**Tuning the minimum direct gap of Li2O (antifluorite) through the biaxial strain in the (111) plane**

To find the biaxial strain in the (111) plane at which Li2O (antifluorite) attains a minimum direct gap of 6.475 eV, within 0.020 eV, we performed a series of r2SCAN calculations with VASP. Since runs are possible only at -2, -1, 0, +1 and +2 %, the answer is restricted to these values.

The search started from -2 %, which gives a value of 6.574 eV.

With the first run at the edge of the range giving too high a value, the search could continue in one direction only, and the run at 0 % then gave 6.413 eV.

A straight line through the last two results reaches the target at about -0.8 %. The nearest available setting is -1 %, which gives 6.489 eV.

This is close enough to the target of 6.475 eV to fall within the tolerance, which ended the search.